The question is at which biaxial strain in the (001) plane the in-plane stress of ZrTi3O8 (C2/m) reaches -2.78 GPa, within 0.60 GPa. Calculations with LDA in Quantum ESPRESSO 7.5 answer it. Runs could be performed at -2, -1, +1 and +2 % and at no other settings.

The initial run at -2 % yields -6.20 GPa. The value so far is too low. Since more stretching needs more tensile stress, the next setting is +1 %, which gives 3.19 GPa. By a linear estimate from the last two runs, the target lies at about -0.9 %. The nearest setting, -1 %, yields -3.12 GPa. The result meets the target of -2.78 GPa within the tolerance, so the search stops here.